# Matching a wanted band gap within a set of crystals that contain lead

Among 13 crystals that contain lead, one with a band gap of 2.389 eV, within 0.100 eV, is sought. Calculations with LDA in SIESTA are run one candidate at a time. The table below shows the formation energy for each candidate. The values come from earlier calculations.

```
candidate            formation energy (eV/atom)
SiSnPbO6 (P2)                            -1.573
Li2Nb2PbO7 (I4/mmm)                      -2.712
CdPbSe2 (P-6m2)                          -0.235
PbS2 (I4/mcm)                            -0.505
PbSeO3 (P2_1/m)                          -1.084
CdPbS2 (R3m)                             -0.549
PbSb2Te4 (I-4m2)                         -0.045
Ba4Zr3PbO12 (Im-3m)                      -3.363
Pb2Bi2Se5 (P-3m1)                        -0.482
Cd4Pb2SeS5 (P3m1)                        -0.553
TiPbSeC (P3m1)                            0.042
BaW2PbO8 (I-4)                           -2.646
Ba3Ta2PbO9 (P-3m1)                       -3.195
```

For crystals that contain lead, earlier results link the formation energy and the band gap. A higher formation energy mostly means a smaller band gap. The choice of candidates follows this rule.

The search begins with TiPbSeC. Its band gap is 0.000 eV.

Too low. A crystal with a lower formation energy is next. Li2Nb2PbO7 has -2.712 eV/atom and gives 1.529 eV.

The value falls short of the target. Ba4Zr3PbO12, whose formation energy is lower at -3.363 eV/atom, is calculated next. It gives 2.328 eV.

This crystal is the one we looked for. The search ends here.